## Which biaxial strain in the (0001) plane brings the mean nearest-neighbour distance of GaAlN2 (P3m1) to a set value

We look for the biaxial strain in the (0001) plane that brings the mean nearest-neighbour distance of GaAlN2 (P3m1) to 1.9223 Å, allowing a deviation of 0.0010 Å. The runs are PBE calculations carried out in Quantum ESPRESSO. Calculations are available only at 0, +1.2, +2.4 and +3.6 %, so the answer has to be chosen from among these settings.

We begin at +2.4 % and obtain 1.9387 Å.

We know that stretching a crystal usually moves its atoms apart. With the value so far too high, this tells us to continue with +1.2 %, and that run yields 1.9318 Å.

A linear estimate based on the last two runs gives about -0.5 %. The nearest possible setting, 0 %, yields 1.9230 Å.

Since this lies within the tolerance of the target value, we stop here, having made three runs in total.

For reference, all of these runs are collected in the following table in the order they were made.

```
strain (%)  mean nearest-neighbour distance (Å)
2.4                                      1.9387
1.2                                      1.9318
0                                        1.9230
```